At what strain along [001] under uniaxial stress is the Fermi velocity of TiVCN (P4/mmm) equal to 5.15 ×10⁵ m/s, within 0.01 ×10⁵ m/s? r2SCAN calculations in VASP give the answer. Structures had been relaxed with PBEsol before these calculations. The search is limited to -2, -1, 0, +1 and +2 %, as runs at other settings are not possible.

The first run, at 0 %, gives 5.09 ×10⁵ m/s. The value is below the target. With one run the direction is unknown, so a second run follows at -2 %. It gives 5.18 ×10⁵ m/s.

A straight line through the two latest runs points to about -1.3 %. The run at -1 %, closest to it, gives 5.15 ×10⁵ m/s. This is within the tolerance of the target, so the search ends.